We look for the biaxial strain in the (001) plane that gives Ta2OsMo (Heusler) a mean nearest-neighbour distance of 2.7719 Å, within 0.0010 Å, using SevenNet-l3i5 calculations in SevenNet. The available runs cover -1.5, 0, +1.5 and +3 % and nothing in between.

A first run at 0 % returns 2.7767 Å.

It is known that stretching a crystal usually moves its atoms apart. With the current value too high, the search moves to -1.5 % and obtains 2.7719 Å. This result falls inside the tolerance, and the search stops here.